The aim is to find, among 14 crystals that contain aluminium, one with a formation energy of -3.00 eV/atom, within a tolerance of 0.10 eV/atom. The calculations use PBE+U in VASP and are done one candidate at a time.

For all candidates the mean atomic mass is already known. It is listed here.

```
candidate    structure  mean atomic mass (u)
Gd3Al7Ag2         R-3m                  73.0
LiAlNiF6          P321                  23.0
GdMgAl2           Pnma                  58.9
Eu5Al2Ru3        I2_13                 111.7
EuAl2B2O7         R-3c                  28.3
LaGd2Al4Au4       Immm                 122.7
NdGd2AlO6       Cmc2_1                  58.2
Ba2CrAlO5         Imma                  48.2
Gd6AlCd22        Fm-3m                 118.7
EuAlCo4         P6/mmm                  69.1
Al2Fe2As2O9       Pbam                  30.6
VAl2P3O12           C2                  21.7
EuZn4Be4Al4       C2/m                  42.9
Sr2Al3FeO8        P2_1                  31.4
```

Among crystals that contain aluminium, a higher mean atomic mass has mostly gone with a higher formation energy in earlier results. We use this to pick the next candidate. The first candidate is Eu5Al2Ru3, whose formation energy comes out at -0.01 eV/atom. The result lies above the target, so the search moves to a lower mean atomic mass. EuZn4Be4Al4, at 42.9 u, gives 0.09 eV/atom. The rule of thumb fails for EuZn4Be4Al4, whose result lies further from the target. So the mean atomic mass is not the only thing that counts. We continue the search. Since the result exceeds the target, the next choice is VAl2P3O12, whose mean atomic mass of 21.7 u is lower. It yields -2.96 eV/atom. The search therefore ends with this crystal.